Pressure as a control on the longitudinal speed of sound of Si (diamond)

For Si (diamond), the question is which pressure yields a longitudinal speed of sound of 8.709 km/s within 0.020 km/s. Calculations with PBEsol, carried out in Quantum ESPRESSO, provide the answer. No settings other than 0, 2, 4, 6 and 8 GPa were considered in the runs.

A first calculation at 8 GPa gives a value of 9.145 km/s. With the extreme setting already giving too high a value, the search can only proceed in one direction. The next run therefore uses 6 GPa, and the value it gives is 9.048 km/s. From a linear estimate based on the last two runs, the target should lie near -1.0 GPa. A run at the nearest available setting, 0 GPa, gives 8.696 km/s. That result is close enough to the target, so no further runs are needed. In total the search took three runs.